## A crystal with a chosen Fermi velocity among crystals that contain lithium

The task in this entry is to find, among 13 crystals that contain lithium, one whose Fermi velocity is 8.637 ×10⁵ m/s within 0.400 ×10⁵ m/s. Each candidate is calculated separately with WC in Elk 10.4.9. The structures used here had been relaxed beforehand with PBEsol, not with the method of the calculations themselves.

I list the candidates with their mean atomic mass, which is known in advance.

```
candidate	mean atomic mass (u)
LiAg (CsCl type)	57.4
LiGaCdPt (F-43m)	96.0
LiAlAuPb (F-43m)	109.5
LiAl (Fd-3m)	17.0
LiPd2Sn (Heusler)	84.6
LiFe3 (Cu3Au type)	43.6
Li2TiAl (Heusler)	22.2
LiAg2Sn (Heusler)	85.3
Li3Cd (Fm-3m)	33.3
LiAlAgAu (F-43m)	84.7
LiAl3 (Cu3Au type)	22.0
LiNiSO (R3m)	28.4
Li2GaPd (F-43m)	47.5
```

In earlier results for crystals that contain lithium, crystals with a higher mean atomic mass mostly had a higher Fermi velocity. I rely on this when picking the next candidate.

Beginning with Li3Cd, I get 7.712 ×10⁵ m/s.

To bring the value up I take LiFe3, whose mean atomic mass of 43.6 u is higher. It yields 3.307 ×10⁵ m/s.

The result for LiFe3 moved away from the target, against the rule of thumb, so mean atomic mass is not all that counts. I continue the search. To bring the value up I take LiAg2Sn, whose mean atomic mass of 85.3 u is higher. It yields 12.127 ×10⁵ m/s.

The value exceeds the target. Next comes LiAg, with a lower mean atomic mass of 57.4 u, and it gives 10.175 ×10⁵ m/s.

To bring the value down I take Li2GaPd, whose mean atomic mass of 47.5 u is lower. It yields 8.654 ×10⁵ m/s.

This crystal fits 8.637 ×10⁵ m/s, and it ends the search after five runs.